**Determination of the biaxial strain in the (0001) plane at which GeSn2Se6 (P-31m) attains a specified volume per atom**

At which biaxial strain in the (0001) plane does the volume per atom of GeSn2Se6 (P-31m) come to 25.095 Å³, to within 0.030 Å³? This is answered here by rev-vdW-DF2 calculations using Quantum ESPRESSO 7.5. Runs are limited to the following settings: -1.2, 0, +1.2 and +2.4 %.

A first calculation is made at 0 %, with the result 25.379 Å³. A value that is too high has been obtained up to this point. Given that stretching a crystal usually gives it more volume, the next run is made at -1.2 %. The result is 25.087 Å³. Agreement with the target within the tolerance is reached, and the search is closed, two runs having been made. Interpolating between the runs, a value of exactly 25.095 Å³ is expected at about -1.17 %.